The task is to find, among 14 crystals of space group Fm-3m, a crystal with a mean nearest-neighbour distance of 3.413 Å, within 0.060 Å. We calculate the mean nearest-neighbour distance for one candidate after another, with PET-MAD-S 1.6 in UPET. We already know the mean atomic mass of each crystal, and the table gives these values.

| candidate | mean atomic mass (u) |
|---|---|
| Rh7Sn | 104.9 |
| Rb2GeF6 | 39.7 |
| BaSrPb6 | 183.5 |
| K3P | 37.1 |
| Na6CdCl8 | 35.6 |
| La3In | 132.9 |
| CaPbF6 | 45.2 |
| SrGeF6 | 34.3 |
| Cs2NaYCl6 | 59.0 |
| Rb2PtBr6 | 93.9 |
| ScPb2SbS6 | 77.3 |
| SbF3 | 44.7 |
| Cs2CuPdF6 | 55.0 |
| Nb3Mo | 93.7 |

Earlier results for crystals of space group Fm-3m show that those with a higher mean atomic mass mostly have a larger mean nearest-neighbour distance. We use this to guide the choice of candidates.

For Rh7Sn, the first crystal we calculate, the mean nearest-neighbour distance is 2.725 Å. We are below the target, and a crystal with a higher mean atomic mass comes next: BaSrPb6, at 183.5 u. Its result is 3.592 Å. The result is above the target. We therefore choose a candidate with a lower mean atomic mass, namely La3In at 132.9 u, and obtain 3.459 Å. Since this falls within the tolerance, this crystal is the answer, found after three runs.